A hunt through germanium-doped crystals for a given maximum gap near the Fermi level

This search runs through 10 germanium-doped crystals, one PBE+D3(BJ) calculation in the unnamed code at a time, until a maximum gap near the Fermi level of 4.414 eV, within 0.060 eV, turns up. The table below shows the distance to the site's neighbours of every candidate, taken from earlier calculations.

| candidate | crystal structure | defect | mean distance to neighbours (Å) |
|---|---|---|---|
| Al3Tl3TeSe5 | Cm | Ge-doped, cell of 36 atoms | 2.7101 |
| GaS | R-3m | Ge-doped, +2.4% biaxial strain in the (0001) plane, cell of 28 atoms | 2.4801 |
| BiSb3Te3S3 | R3m | Ge-doped, cell of 30 atoms | 2.6388 |
| Al4TeSeS2 | P3m1 | Ge-doped, cell of 32 atoms | 2.5996 |
| Sb2TeSeS | P2/m | Ge-doped, cell of 40 atoms | 2.8606 |
| SbI3 | R-3 | Ge-doped, −0.5% biaxial strain in the (0001) plane, cell of 32 atoms | 2.9094 |
| Al8Se5S3 | Pm | Ge-doped, cell of 32 atoms | 2.4956 |
| Al4Se3S | P3m1 | Ge-doped, cell of 32 atoms | 2.4981 |
| Sb4Te3Se3 | Pm | Ge-doped, cell of 40 atoms | 2.9215 |
| AsPO4 | Pnma | Ge-doped, cell of 48 atoms | 1.7673 |

The search draws on a trend in earlier results for germanium-doped crystals. Those with a larger distance to the site's neighbours mostly show a smaller maximum gap near the Fermi level.

The search starts with Ge-doped Sb2TeSeS. Its maximum gap near the Fermi level is 0.444 eV. Too low. We turn to Ge-doped GaS, whose distance to the site's neighbours is smaller at 2.4801 Å, and obtain 0.528 eV. Since the value lies below the target, we choose Ge-doped AsPO4 for its smaller distance to the site's neighbours, 1.7673 Å. Its result is 4.382 eV. This crystal fits the target, and the search finishes after three runs.